Solution: the biaxial strain in the (0001) plane needed for a given volume per atom of Ga2TeSe (P6_3mc)

At which biaxial strain in the (0001) plane does the volume per atom of Ga2TeSe (P6_3mc) reach 26.7 Å³, within 0.1 Å³? Calculations with LDA in GPAW answer this. Keep in mind that the crystal can be computed at -3, -1.5, 0, +1.5 and +3 % only.

At -1.5 %, the first calculation gives 25.7 Å³.

It is known that stretching a crystal usually gives it more volume. Since the value so far is too low, this points the search toward 0 %, and that setting gives 26.2 Å³.

From a straight line through the two latest points, the target should be near +1.5 %. At +1.5 %, the nearest possible setting, we get 26.7 Å³.

That result is close enough to 26.7 Å³, and the search stops after three runs.